## Selecting from crystals that contain barium by band gap

We search 10 crystals that contain barium for a band gap of 2.073 eV, within 0.080 eV, with one LDA (VWN) calculation in FLEUR MaX-R8.1 per candidate. Before the calculations, each structure was relaxed with PBEsol. The known mean atomic mass of the candidates is as follows:

| candidate | structure | mean atomic mass (u) |
|---|---|---|
| BaTiO3 | Amm2 | 46.64 |
| BaAlGeH | P3m1 | 59.49 |
| BaSrBi5Sb | P4/mmm | 173.95 |
| BaSrTiNbO6 | P4mm | 46.17 |
| BaAuBi | P6_3/mmc | 181.09 |
| BaO2 | I4/mmm | 56.44 |
| BaSrBi6 | P4/mmm | 184.85 |
| Ba2ZrTiO6 | Fm-3m | 50.97 |
| BaRu2P2 | I4/mmm | 80.28 |
| BaLiAs | P-6m2 | 73.06 |

Previous results for crystals that contain barium link a higher mean atomic mass mostly to a smaller band gap, and the choice is based on this. For the first candidate, BaSrBi5Sb, the band gap is 0.000 eV. A lower mean atomic mass should raise the result, so Ba2ZrTiO6 (50.97 u) is calculated next, giving 2.340 eV. A linear estimate from the last two results places the target at a mean atomic mass of about 65.00 u. The closest remaining candidate is BaAlGeH, at 59.49 u, which gives 0.656 eV. A straight line through the last two points gives a mean atomic mass of about 52.32 u. We take BaO2, whose mean atomic mass of 56.44 u is nearest among those left, and obtain 2.051 eV. This crystal matches the target of 2.073 eV within tolerance and is the one sought, found after four runs.